The aim is to find the pressure at which TaNi2 (I4/mmm) has a lattice parameter a of 3.1135 Å (tolerance 0.0030 Å). Calculations were run with PET-OMAD-S in UPET. The available settings are limited to 0, 3, 6 and 9 GPa.

Run 1 is at 0 GPa and gives 3.1350 Å. The current value is too high, and pressure usually shortens the lattice parameters. The search therefore continued with 6 GPa, which produced 3.1059 Å. With 0 GPa and 6 GPa on either side of the target, 3 GPa is chosen in between, yielding 3.1200 Å. The search ends without a match. The target of 3.1135 Å lies between the results for 3 GPa and 6 GPa, which are neighbours among the available settings, yet both are outside the tolerance. 3 GPa comes closest with 3.1200 Å. Interpolating linearly gives roughly 4.4 GPa.